## Biaxial strain in the (001) plane as a means to set the volume per atom of Zn3CdO4 (Cm)

This search seeks the biaxial strain in the (001) plane at which the volume per atom of Zn3CdO4 (Cm) equals 13.64 Å³ within 0.01 Å³, computed with PBE in VASP. Calculations are available only at 0, +0.75, +1.5 and +2.25 %.

We begin at 0 % and obtain 13.47 Å³.

Because stretching a crystal usually gives it more volume, a value that is too low points to +1.5 %. It gives 13.64 Å³.

This is within tolerance of the target, and no further runs are needed.